The question is which pressure brings the net spin moment per atom of FeRu (Cmmm) to 1.56 μB within 0.01 μB. I calculate this with PBE in VASP. Only the settings 0, 4, 8, 12 and 16 GPa can be calculated here.

At 0 GPa, the first result is 1.65 μB. At the extreme setting used first, the computed value is too high. The remaining settings lie on a single side, and 8 GPa is taken next. It gives 1.56 μB. That is close enough to the target of 1.56 μB, and the search ends here.